**Selecting from crystals of space group I-42m that contain sulfur by band gap**

We calculate the band gap of 12 crystals of space group I-42m that contain sulfur one after another, with LAK in VASP, until one lands within 0.100 eV of 2.880 eV. A prior relaxation with r2SCAN supplies the structures used here.

For every candidate, the mean atomic mass is known in advance:

```
candidate  mean atomic mass (u)
AlGaAg2S4                    55
GaInAg2S4                    66
Cu2HgSnS4                    72
Au3AsS4                      99
K3AsS4                       40
ScGaAg2S4                    57
Li2GePbS4                    53
Ag3AsS4                      66
GaAg2BiS4                    78
CoCu2SiS4                    43
Na3AsS4                      34
GaIn3S4                      68
```

Earlier results for crystals of space group I-42m that contain sulfur show a trend: as the mean atomic mass grows, the band gap mostly falls. This trend steers the choice of the next candidate.

We start with CoCu2SiS4. Its band gap comes out as 0.557 eV.

The result falls short of the target. We move to a lower mean atomic mass and pick Na3AsS4 (34 u), which gives 2.870 eV.

The result matches the target of 2.880 eV within the tolerance. This is the crystal the search looks for.